## Pressure as a control parameter for the mean nearest-neighbour distance of SrSe (rock salt)

The question addressed here is the pressure needed for the mean nearest-neighbour distance of SrSe (rock salt) to reach 3.13 Å within 0.01 Å. It is answered by SCAN calculations run in VASP. Calculations are available only at 0, 2, 4 and 8 GPa.

Beginning at 4 GPa, the calculation returns 3.06 Å. So far the value is too low. It is known that pressure usually brings the atoms closer together. The next run accordingly used 2 GPa and obtained 3.09 Å. A straight line through the last two runs reaches the target at about -0.7 GPa. The nearest available setting is 0 GPa, which gives 3.13 Å. This meets the target 3.13 Å within the tolerance, and no further run is needed.